Sought here is the biaxial strain in the (100) plane that gives YSc3B2N6 (Cm) a minimum direct gap of 2.53 eV within 0.01 eV. The values come from r2SCAN+rVV10 in VASP. Before the calculations, each structure was relaxed with PBEsol. Sampling is restricted to -3, -2, -1 and 0 %, with nothing in between.

With 0 % as the starting point, the value is 2.61 eV.

Starting from an extreme setting gave a value that was too high. That leaves settings on one side only, and -2 % comes next, with a result of 2.53 eV. The target of 2.53 eV is met within the tolerance, and the search is complete after two runs.